Using UPET 0.3.1 with PET-MAD-S 1.6, we search for the share of H replaced by F at which MoH (P4_2/mmc) reaches a lattice parameter c of 4.54 Å, within 0.01 Å. Calculations are available only at the following settings: 0, 6.25, 12.5 and 25 %.

At 0 %, the first calculation gives 4.34 Å.

Since the first run already sat at one end of the range of settings and its value was too low, the remaining candidates all lie on one side of it. Of these, 12.5 % comes next, and it gives 4.52 Å.

Since the last step helped but did not go far enough, the next run is at 25 %. It gives 4.55 Å.

The search therefore ends after three runs, since the result is within the tolerance.

An interpolation between the runs places a value of exactly 4.54 Å at roughly 20.83 %.

All the runs discussed so far appear in the table below, listed in the order they were done.

```
share replaced (%)  c (Å)
0                    4.34
12.5                 4.52
25                   4.55
```